Tuning the band gap of In2O3 (R-3c) through the share of In replaced by Ga

To see where the band gap of In2O3 (R-3c) comes to 2.36 eV within 0.07 eV, I varied the share of In replaced by Ga and calculated each case with PBE in VASP 6.6.1. Of all the settings, only 0, 25, 50, 75 and 100 % are open to me for runs.

Starting at 25 %, I got a value of 1.14 eV.

The value was below the target. Since a single run doesn't show the direction, I made a second one at 75 %, which gave 1.83 eV.

That moved toward the target, though not enough. I continued to 100 % and got 2.34 eV.

This is close enough to 2.36 eV, and the search ended with that run.